Selection of crystals that contain nitrogen by effective electron mass

LAK calculations in VASP are used to find, among 14 crystals that contain nitrogen, one with an effective electron mass of 0.40 mₑ. A result within 0.01 mₑ counts as a match. Candidates are calculated one by one. All calculations start from structures that had been relaxed with PBEsol.

Earlier calculations give the minimum direct gap of each candidate. They are listed below.

```
candidate  structure  minimum direct gap (eV)
Si3Pb3N8         P-6                      0.5
ScGaN2          R-3m                      3.6
YAl4InN6        P3m1                      2.3
YGaInN3         C2/m                      1.6
ScAl2InN4      P-42m                      3.4
Y6ScInN8        P2/m                      1.1
Al7BN8          P3m1                      4.8
Al4GaInN6         Cm                      3.3
GaInN2          R-3m                      1.7
Ge2SiN4           Cc                      3.5
YIn5N6          P2/m                      0.9
YGa5N6          P2/m                      0.8
AlIn2N3         Imm2                      1.3
Y2AlInN4         R3m                      2.0
```

The choice is guided by earlier results for crystals that contain nitrogen. In these, a larger minimum direct gap mostly comes with a larger effective electron mass.

First candidate: GaInN2, with an effective electron mass of 0.27 mₑ. Below the target. The search turns to Al4GaInN6, whose minimum direct gap is 3.3 eV, a larger value. Its result is 0.29 mₑ. The value falls short. Moving to a larger minimum direct gap, the next candidate is Al7BN8 (4.8 eV). It gives 0.40 mₑ. This crystal is the one sought. The search ends.